We search 9 crystals that contain iodine for a minimum direct gap of 2.21 eV, allowing 0.05 eV. One candidate at a time is calculated with LDA in ABINIT. All calculations start from structures that had been relaxed with r2SCAN.

The mean atomic mass of each candidate is already known and is listed below.

| candidate | mean atomic mass (u) |
|---|---|
| CsPbI3 (cubic perovskite) | 144.2 |
| K2AgI3 (P-3m1) | 94.5 |
| Na2AgI3 (P-3m1) | 89.1 |
| RbIO3 (R3m) | 52.1 |
| TlPbI3 (cubic perovskite) | 158.5 |
| Rb2AgI3 (P-3m1) | 109.9 |
| Cs2SnI3Br3 (R3m) | 111.7 |
| CsAsI4 (Cmmm) | 119.2 |
| TlPbI2Br (Pmmm) | 149.1 |

Guide for the search: in earlier results for crystals that contain iodine, a higher mean atomic mass mostly came with a smaller minimum direct gap.

First comes TlPbI3, whose minimum direct gap is 1.24 eV. The value falls short of the target. A crystal with a lower mean atomic mass is next, CsAsI4 with 119.2 u, and it gives 0.90 eV. Against the rule of thumb, CsAsI4 moved the value away from the target. The mean atomic mass alone does not decide the outcome. To bring the value up, I chose RbIO3, whose mean atomic mass is lower at 52.1 u. Its result was 2.76 eV. Above the target: the next choice is Na2AgI3, with a higher mean atomic mass of 89.1 u, giving 2.18 eV. This is the crystal sought. It was found after four runs.